### Strain along [001] under uniaxial stress as a means of setting the volume per atom of MgGeO3 (C2/c)

For MgGeO3 (C2/c), we seek the strain along [001] under uniaxial stress that brings the volume per atom to 11.579 Å³, allowing a deviation of 0.010 Å³. The values come from VASP calculations with PBE. Calculations are available at 0, +1.5, +3 and +4.5 % and at no other settings.

At +1.5 %, the starting point, the result is 11.373 Å³. With the current result too low, the next step follows from the fact that stretching a crystal usually gives it more volume. That step is +3 %, and its value is 11.468 Å³.

The linear estimate from the last two runs is about +4.8 %, and the nearest available setting, +4.5 %, yields 11.573 Å³. Since this falls within the tolerance, the search is complete.

All runs described above are collected in the following table, in the order in which they were carried out.

| strain (%) | volume per atom (Å³) |
|---|---|
| 1.5 | 11.373 |
| 3 | 11.468 |
| 4.5 | 11.573 |